We seek the biaxial strain in the (0001) plane at which Mg2TiGeO6 (R3) has a mean nearest-neighbour distance of 1.9242 Å, within 0.0020 Å. The answer comes from PBE calculations in VASP. We can compute results at -1.6, -0.8, 0, +0.8 and +1.6 %, and at no other setting.

We start at 0 %. The result is 1.9177 Å. The value so far is too low. It is known that stretching a crystal usually moves its atoms apart. The next run therefore used +0.8 % and gave 1.9254 Å. This meets the target of 1.9242 Å within the tolerance. The search ends after two runs.